For 13 crystals with the zinc-blende structure, the aim is to find one with a lattice parameter a of 6.198 Å (tolerance 0.050 Å). The lattice parameter a was obtained one candidate at a time, using B3LYP in VASP.

For each candidate, the mean atomic mass is already available:

```
candidate  mean atomic mass (u)
ZnSe                         72
GaN                          42
InP                          73
AuW                         190
CuI                          95
GaP                          50
GaF                          44
GaSb                         96
ZnS                          49
SnSe                         99
GaAs                         72
SiO                          22
CdSe                         96
```

For crystals with the zinc-blende structure, earlier results show that a higher mean atomic mass mostly goes with a larger lattice parameter a. This was used to guide the choice. For SnSe, taken as the first candidate, 6.846 Å is obtained. The value is too high. A candidate with a lower mean atomic mass, GaP at 50 u, was calculated next and yields 5.538 Å. Taking the last two results as a straight line, the target corresponds to a mean atomic mass of roughly 75 u. InP (73 u) is the nearest remaining candidate, and 5.986 Å is obtained for it. The linear estimate based on the last two points gives a mean atomic mass of about 84 u. Among the candidates not yet calculated, CuI is closest at 95 u. It gives 6.230 Å. The search therefore stops here, since this is the crystal that was sought.